### A crystal with a chosen effective hole mass, picked from crystals that contain phosphorus

Search over 15 crystals that contain phosphorus for an effective hole mass of 0.391 mₑ, within 0.040 mₑ. Method: PBE+D3(BJ). Program: VASP. One candidate per run.

From earlier calculations, the candidates have the following values of minimum direct gap.

```json
[
  {"candidate": "AlB7P8 (Imm2)", "minimum direct gap (eV)": 0.8},
  {"candidate": "ZnAl2P2I2 (Fmm2)", "minimum direct gap (eV)": 1.4},
  {"candidate": "Li2P3 (C2/m)", "minimum direct gap (eV)": 0.8},
  {"candidate": "AlBP2 (P-4m2)", "minimum direct gap (eV)": 0.7},
  {"candidate": "AlPSe4 (I222)", "minimum direct gap (eV)": 1.3},
  {"candidate": "Si3Ge3As2P4 (Cm)", "minimum direct gap (eV)": 0.5},
  {"candidate": "Be2PI (P3m1)", "minimum direct gap (eV)": 2.8},
  {"candidate": "CaMgPCl (R3m)", "minimum direct gap (eV)": 2.0},
  {"candidate": "SiGe5AsP5 (Cm)", "minimum direct gap (eV)": 0.4},
  {"candidate": "SnPbAsP (R3m)", "minimum direct gap (eV)": 0.7},
  {"candidate": "CuPH2O2 (C2/m)", "minimum direct gap (eV)": 1.2},
  {"candidate": "Ga2B4P3N3 (Amm2)", "minimum direct gap (eV)": 1.2},
  {"candidate": "Al4SbAs2P (Amm2)", "minimum direct gap (eV)": 0.7},
  {"candidate": "AlB7P8 (P-6m2)", "minimum direct gap (eV)": 0.7},
  {"candidate": "P2S3 (Pnma)", "minimum direct gap (eV)": 0.8}
]
```

The choice follows a trend seen in earlier results for crystals that contain phosphorus. There, a larger minimum direct gap mostly means a larger effective hole mass.

First candidate: ZnAl2P2I2, with 0.656 mₑ. The result is above the target. CuPH2O2 has a smaller minimum direct gap (1.2 eV) and is tried next. It gives 4.149 mₑ. For CuPH2O2, the value moved the wrong way. The minimum direct gap is not the only factor. The search goes on. Since the result lies above the target, I pick SiGe5AsP5, whose minimum direct gap is smaller at 0.4 eV. It gives 0.276 mₑ. The last two results, joined by a straight line, point to a minimum direct gap of about 0.4 eV. Si3Ge3As2P4, at 0.5 eV, is the closest left. It gives 0.316 mₑ. This is too low. The next candidate is SnPbAsP, whose minimum direct gap is larger, at 0.7 eV. It gives 0.412 mₑ. This is the crystal searched for. The search ends.